Finding a crystal with a given formation energy among crystals that contain indium

The question was which of 14 crystals that contain indium had a formation energy of −0.50 eV/atom, within 0.05 eV/atom. We calculated the formation energy one candidate at a time, with r2SCAN in GPAW 26.7.0.

This was the mean atomic mass we already knew for each candidate:

| candidate | mean atomic mass (u) |
|---|---|
| In3SbAs2 (P3m1) | 103 |
| AlGaIn2Te3Se (Immm) | 99 |
| GaIn4BSb6 (Cm) | 106 |
| Al2In3As5 (Cm) | 77 |
| InCuAu2 (Pmmm) | 143 |
| Al3InSbN3 (Pm) | 45 |
| In4SbAsP2 (C2) | 90 |
| AlGa2InSb2As2 (Cm) | 84 |
| In3Cu (P6_3/mmc) | 102 |
| ScInN2 (Amm2) | 47 |
| Ti4AlInN2 (P-6m2) | 45 |
| InNiPdSb (Pmn2_1) | 100 |
| KHf2InO6 (P4/mmm) | 61 |
| GaInSbAs (I-4m2) | 95 |

The choice was guided by earlier results for crystals that contain indium, where those with a higher mean atomic mass mostly also had a higher formation energy.

We picked GaIn4BSb6 to start with, and it came out at −0.04 eV/atom.

With the result above the target, we chose In4SbAsP2, which had a lower mean atomic mass at 90 u, and got −0.33 eV/atom.

The linear estimate from the last two results gave a mean atomic mass of about 81 u for the target. Nearest among the rest was AlGa2InSb2As2, at 84 u, with a result of −0.35 eV/atom.

The value was too high. Next came Al2In3As5, a crystal with a lower mean atomic mass (77 u), and it gave −0.48 eV/atom.

That matched −0.50 eV/atom, which made this the crystal we had been after.